### Which value of the pressure gives Cd5Te3Se2 (I-4m2) the required lattice parameter a

Let us find the pressure at which Cd5Te3Se2 (I-4m2) reaches a lattice parameter a of 4.408 Å, to within 0.005 Å. We try settings one at a time, calculating each with SIESTA 5.4.2 at the PBEsol level. Only the settings 0, 1, 2, 3 and 4 GPa are open to us, so we work with these.

Our first try is at 0 GPa, and it comes out at 4.499 Å. The current value is too high, and pressure usually shortens the lattice parameters. Both together point to 1 GPa as the next setting. Running it gives 4.471 Å.

From the last two results, a straight line suggests about 3.3 GPa. So we try 3 GPa, the nearest available setting. The result is 4.424 Å. A linear estimate from the last two runs puts the target at roughly 3.7 GPa. The nearest setting we can use is 4 GPa, which gives 4.405 Å. The result falls within the tolerance, so the search is finished after four runs.